Searching crystals of space group P4/mmm for a wanted band gap

Let's search 12 crystals of space group P4/mmm for one whose band gap comes to 0.409 eV, within 0.100 eV, calculating one candidate at a time with PBE in Quantum ESPRESSO 7.5. One thing to keep in mind is that the structures were relaxed beforehand with a different method, r2SCAN.

Already known for each candidate is its mean atomic mass, shown below.

| candidate | mean atomic mass (u) |
|---|---|
| BaSr2Ti3O9 | 40 |
| AlIn | 71 |
| Sr2ScNbO6 | 41 |
| KScHf2O6 | 54 |
| BaZr2PbO6 | 62 |
| Y2ScAlO6 | 35 |
| K2PdCl4 | 47 |
| Sr3ZrTi2O9 | 40 |
| Li6BiSb | 47 |
| K2PdF4 | 37 |
| GaIrRe6 | 172 |
| CsSnI2Br | 117 |

So for crystals of space group P4/mmm, earlier results say the mean atomic mass and the band gap mostly move in opposite directions. A higher mean atomic mass tends to mean a smaller band gap, and we pick on that basis.

The first candidate is Y2ScAlO6, and it gives 2.425 eV.

The result exceeds the target, and the search turns to a higher mean atomic mass. The choice is CsSnI2Br, at 117 u, which yields 0.330 eV.

So this is the crystal we were looking for.